# The mean nearest-neighbour distance of Ga5SbAs4 (Imm2) as a function of biaxial strain in the (010) plane

For Ga5SbAs4 (Imm2), the biaxial strain in the (010) plane is sought at which the mean nearest-neighbour distance comes to 2.4781 Å, with a tolerance of 0.0006 Å. Each run uses PBEsol as implemented in VASP 6.6.1. The available runs are restricted to the settings 0, +0.5, +1 and +1.5 %.

At 0 %, the first run yields 2.4673 Å. As the current value is too low and stretching a crystal usually moves its atoms apart, the search moves to +0.5 %. The result there is 2.4710 Å.

A straight line through the last two runs reaches the target at about +1.46 %. The nearest available setting is +1.5 %, which gives 2.4785 Å. This lies within the tolerance, and the search is complete after three runs.

Listed in chronological order, the runs were as follows.

\begin{tabular}{lr}
\hline
strain (\%) & mean nearest-neighbour distance (Å) \\
\hline
0 & 2.4673 \\
0.5 & 2.4710 \\
1.5 & 2.4785 \\
\hline
\end{tabular}